Our aim was to find a candidate among 10 crystals of space group R-3m with a transverse speed of sound within 0.100 km/s of 3.523 km/s. The calculations were done one crystal at a time in SevenNet with SevenNet-l3i5.

For every candidate the mean atomic mass is already known, and we list it here.

```json
[
  {"candidate": "Mg2GaIn3O8", "mean atomic mass (u)": 42.20},
  {"candidate": "Hf4TiN5", "mean atomic mass (u)": 83.19},
  {"candidate": "LiMg2Au", "mean atomic mass (u)": 63.13},
  {"candidate": "KBiO2", "mean atomic mass (u)": 70.02},
  {"candidate": "Zr4GeO10", "mean atomic mass (u)": 39.83},
  {"candidate": "Mg2Al3GaO8", "mean atomic mass (u)": 23.38},
  {"candidate": "TiCrC2", "mean atomic mass (u)": 30.97},
  {"candidate": "Hf5Al2C3", "mean atomic mass (u)": 98.24},
  {"candidate": "FeCoSi4", "mean atomic mass (u)": 37.85},
  {"candidate": "Rh3Ge2Se2", "mean atomic mass (u)": 87.42}
]
```

To pick candidates, we used a trend from earlier results for crystals of space group R-3m. There, a higher mean atomic mass mostly comes with a lower transverse speed of sound.

First we calculated Hf4TiN5: 3.110 km/s. The value is below the target, so we picked KBiO2, which has a lower mean atomic mass (70.02 u). Its result is 2.236 km/s. With KBiO2 the value moved the wrong way, even though the rule of thumb said otherwise. The mean atomic mass alone does not settle it, so we went on. Since the value is below the target, Zr4GeO10 is chosen next for its lower mean atomic mass of 39.83 u. It yields 3.575 km/s. This crystal fits the target of 3.523 km/s, and the search ends after three runs.